Searching crystals of space group Amm2 that contain oxygen for a wanted band gap

Question: which of 11 crystals of space group Amm2 that contain oxygen reaches a band gap of 2.774 eV, to within 0.100 eV? Candidates are run one after another with PBE in SIESTA. From earlier calculations, the candidates have the following values of formation energy:

| candidate | formation energy (eV/atom) |
|---|---|
| Ba3ZrNbSnO9 | -2.85 |
| NaLaHf2O6 | -3.27 |
| KScHf2O6 | -3.15 |
| Ba2ZrTiO6 | -3.31 |
| YTaPb2O6 | -2.35 |
| TaAlPb2O6 | -2.34 |
| Zn3CdO4 | -1.31 |
| ZrFe2WO8 | -1.96 |
| ZrGa2WO8 | -2.11 |
| LiCuO4 | -0.20 |
| KScSn2O6 | -1.86 |

The choice is guided by earlier results for crystals of space group Amm2 that contain oxygen, where the band gap is mostly smaller when the formation energy is higher.

First up is Ba3ZrNbSnO9. Its band gap comes out at 0.000 eV. Since that is too low, we pick Ba2ZrTiO6, whose formation energy is lower at -3.31 eV/atom. Its result is 2.743 eV. This crystal is the one we were after, and the search ends.